At which share of Bi replaced by Sb does the formation energy of PdPt3Bi8 (R-3) reach -0.315 eV/atom, within 0.010 eV/atom? Calculations with PBE in SIESTA 5.4.2 answer this. Calculations can be done at 0, 12.5, 62.5, 87.5 and 100 % and at no other setting.

At 0 %, the first run gives -0.166 eV/atom. A value that is too high at the outermost setting leaves a single direction open. The search therefore continues with 12.5 % and obtains -0.189 eV/atom. By a linear estimate from the last two runs, the target lies at about 81 %. The next run is at 87.5 %, the nearest available setting, and gives -0.337 eV/atom. With the target between the values at 12.5 % and 87.5 %, the setting 62.5 % is chosen next. It gives -0.285 eV/atom. The search ends without a setting within the tolerance. Between 62.5 % and 87.5 %, which are adjacent, the result crosses -0.315 eV/atom, and 87.5 % comes closest with -0.337 eV/atom. Interpolating linearly between them gives roughly 77 %.